This search targets a mean nearest-neighbour distance of 1.891 Å (within 0.001 Å) for AlN (zinc blende), varying the biaxial strain in the (001) plane. All runs use PBEsol in the unnamed plane-wave code. Runs can be performed at -1.6, -0.8, 0, +0.8 and +1.6 %, but not at any intermediate setting.

A first run at 0 % gives 1.896 Å.

The result so far is too high. Since stretching a crystal usually moves its atoms apart, we move to -1.6 %, which gives 1.886 Å.

Fitting a straight line to the last two runs gives about -0.80 %. Running at -0.8 %, the nearest setting, yields 1.891 Å.

This matches the target of 1.891 Å within the tolerance, so the search ends.